I searched 10 films that contain phosphorus for an ionisation energy of 6.050 eV, with a tolerance of 0.040 eV, calculating one candidate at a time with LDA in VASP. I collected the mean nearest-neighbour distance of the candidates from earlier calculations in this table:

\begin{tabular}{lrrr}
\hline
candidate & crystal structure & film & mean nearest-neighbour distance (Å) \\
\hline
Ga3SbAsP(11-20) & P3m1 & 8.0 Å & 2.403 \\
Ga2In2As3P(11-20) & R3m & 6.1 Å & 2.442 \\
AlGa2P3(11-20) & P3m1 & 7.7 Å & 2.315 \\
GaIn2AsP2(010) & Imm2 & 18.3 Å & 2.417 \\
NaSnP(11-20) & P6\_3mc & 3.8 Å & 2.566 \\
AlInSbP(11-20) & R3m & 4.2 Å & 2.438 \\
B3PN2(100) & Imm2 & 4.1 Å & 1.573 \\
B2PN(11-20) & R3m & 8.6 Å & 1.622 \\
Si15P2N18(0001) & – & 7 Å, P at the surface & 1.706 \\
InBP2(11-20) & R3m & 3.6 Å & 2.022 \\
\hline
\end{tabular}

In earlier results for films that contain phosphorus, the ones with a larger mean nearest-neighbour distance mostly had a lower ionisation energy, which is what I used here.

First I calculated B2PN(11-20) and got 4.969 eV. The value is too low, so B3PN2(100) is tried next for its smaller mean nearest-neighbour distance of 1.573 Å. It gives 6.089 eV. That matches 6.050 eV, so this is the crystal I was after, found in two runs.